Among 11 crystals of space group P6/mmm, the aim is a basal-plane thermal expansion coefficient at 300 K of 22.7 ×10⁻⁶/K within 0.8 ×10⁻⁶/K. Candidates are calculated one after another with PET-OMAD-S in UPET 0.3.1. The table below lists the Debye temperature of each candidate, taken from earlier calculations.

```
candidate  elastic Debye temperature (K)
VB2                               1111.3
AlB2                               932.6
YZn5                               347.4
YB2                                745.6
Ti                                 426.7
SrGa2                              261.9
CaZn5                              332.9
SrZn5                              291.8
CaPt5                              295.7
InNi                               303.6
MgB2                              1045.1
```

For crystals of space group P6/mmm, earlier results point to a trend: a higher Debye temperature mostly comes with a smaller basal-plane thermal expansion coefficient at 300 K. The choice of candidates follows it.

A first calculation, for VB2, yields a basal-plane thermal expansion coefficient at 300 K of 3.8 ×10⁻⁶/K. Since the result is too low, the next candidate has a lower Debye temperature. Ti, with 426.7 K, gives 7.2 ×10⁻⁶/K. With the value below the target, SrGa2 is tried next for its lower Debye temperature of 261.9 K. The result is 25.8 ×10⁻⁶/K. The last two results, joined by a straight line, point to a Debye temperature of about 289.4 K. Taking SrZn5 (291.8 K), the closest remaining, gives 26.2 ×10⁻⁶/K. Contrary to the rule of thumb, the result for SrZn5 is further from the target. The Debye temperature alone does not settle the matter, and the search proceeds. Since the result is too high, the next candidate has a higher Debye temperature. YZn5, with 347.4 K, gives 22.2 ×10⁻⁶/K. The target of 22.7 ×10⁻⁶/K is met within the tolerance by this crystal, and no further candidates are needed.